This search looked for the biaxial strain in its plane that brought the work function of CoC2S2N2 (single layer) to 4.75 eV, with a tolerance of 0.01 eV, using LDA in VASP. The set of settings at which runs could be made was restricted to 0, +1, +2 and +3 %.

A first calculation was made at 0 %. The result was 4.60 eV. The first run sat at one end of the range of settings and fell short of the target. With settings left on one side only, +1 % was chosen next. It gave 4.67 eV.

A straight line through the last two runs reached the target at about +2.1 %. The nearest setting available was +2 %, which gave 4.74 eV. With the result within the tolerance around the target of 4.75 eV, the search was complete after three runs.